### Which strain along [100] under uniaxial stress gives Mg2Zn2Si4P3N5 (P1) the wanted mean nearest-neighbour distance

This search sought the strain along [100] under uniaxial stress giving Mg2Zn2Si4P3N5 (P1) a mean nearest-neighbour distance of 1.9412 Å, within 0.0005 Å. All runs used PBE with the unnamed code. Runs were possible only at -2, -1, 0, +1 and +2 %.

The search started at +2 %, which gave 1.9504 Å. The value so far was too high. Since stretching a crystal usually moves its atoms apart, the next run used +1 %, which gave 1.9477 Å. The last two results, joined by a straight line, pointed to about −1.4 %. The nearest setting was −1 %, which gave 1.9423 Å. The last step went the right way but not far enough, so the next run was at −2 %. It gave 1.9396 Å. Between −2 % and −1 %, adjacent among the available settings, the result passed through 1.9412 Å. Neither run was within the tolerance, however. The best was −1 % (1.9423 Å). Linear interpolation placed the target at roughly −1.4 %.